# In search of the right biaxial strain in its plane: the minimum direct gap of ZrHfSe4 (single layer)

At which biaxial strain in its plane does the minimum direct gap of ZrHfSe4 (single layer) reach 1.20 eV, within 0.02 eV? Calculations with r2SCAN in GPAW are used to answer this question. Before these calculations, the structures were relaxed with a different method, PBE. Calculations are available only at the following settings: 0, +1, +2 and +3 %.

Starting at +1 % gives a value of 0.98 eV. The result is too low. To learn which way the value moves, a second calculation is made at +2 %, which returns 1.09 eV. On a linear estimate from the last two runs, the target lies near +3.0 %. The nearest setting on offer is +3 %, with a result of 1.19 eV. That is close enough to the target of 1.20 eV, so the search stops after three runs.